To find a crystal among 12 crystals that contain nickel whose formation energy is -0.43 eV/atom, within 0.03 eV/atom, we run MACE-MPA-0 calculations in MACE 0.3.16 for one candidate at a time.

Earlier calculations provide the mean nearest-neighbour distance of each candidate, and we list these values here.

| candidate | structure | mean nearest-neighbour distance (Å) |
|---|---|---|
| CoNiCu | C2 | 2.48 |
| LaNiBP | P4/nmm | 2.25 |
| Co3NiTe4 | P2/m | 2.63 |
| NiPdIr2SiGe3 | Pm | 2.45 |
| Ni4Ir5 | I4/mmm | 2.62 |
| CoNi2Si6 | I4/mmm | 2.33 |
| MnFeNi3Pd3 | P2/m | 2.60 |
| FeNi2S4 | spinel | 2.16 |
| FeCoNi2B4 | Pm | 1.95 |
| NiSb | rock salt | 2.64 |
| LaNi2Ge2 | I4/mmm | 2.56 |
| Cd3Ni2AgPtSn3 | Pm | 2.69 |

Since earlier results for crystals that contain nickel show that a larger mean nearest-neighbour distance mostly goes with a higher formation energy, this trend serves as a guide in the search. We begin with NiSb, which gives 0.01 eV/atom. This is too high, so we turn to a crystal with a smaller mean nearest-neighbour distance: LaNiBP, with 2.25 Å. It gives -0.74 eV/atom. From a linear estimate based on the last two candidates, a mean nearest-neighbour distance of about 2.41 Å should meet the target. The nearest remaining crystal is NiPdIr2SiGe3, with 2.45 Å, and its result is -0.41 eV/atom. This is the crystal we wanted, and the search ended after three runs.